To find a crystal with a minimum direct gap of 2.067 eV within 0.300 eV among 10 crystals that contain barium, candidates are calculated one after another with DD-RSH-CAM in VASP. The calculations rest on structures relaxed earlier with r2SCAN. Each candidate comes with a known mean atomic mass, listed here.

| candidate | structure | mean atomic mass (u) |
|---|---|---|
| Ba2SrCaLi4Bi4 | C2/m | 105.50 |
| BaMoO4 | I4_1/a | 49.55 |
| Ba3P2O8 | R-3m | 46.30 |
| Ba2SiO4 | I4/mmm | 52.39 |
| BaHfP2O8 | P-3m1 | 42.15 |
| BaHfSb2O8 | P-3m1 | 57.28 |
| BaMg2N2 | P-3m1 | 42.79 |
| BaHfAs2O8 | P-3m1 | 49.47 |
| Ba2Na4SrCaBi4 | C2/m | 110.85 |
| Ba2SrO3 | Cmcm | 68.38 |

The choice is guided by earlier results for crystals that contain barium: in these, a higher mean atomic mass mostly comes with a smaller minimum direct gap.

The search opens with Ba2SiO4, at 6.084 eV. With the result above the target, the search moves to a higher mean atomic mass and takes Ba2SrO3 (68.38 u), which gives 5.387 eV. The next candidate, Ba2SrCaLi4Bi4, has a higher mean atomic mass of 105.50 u, chosen because the last result was too high. Its result is 1.061 eV. After three runs, the search stops short of its aim. The accumulated results and the guiding rule place the mean atomic mass of the wanted crystal between 68.38 u and 105.50 u. None of the remaining candidates lies in that interval, and the nearest value obtained was 1.061 eV, for Ba2SrCaLi4Bi4.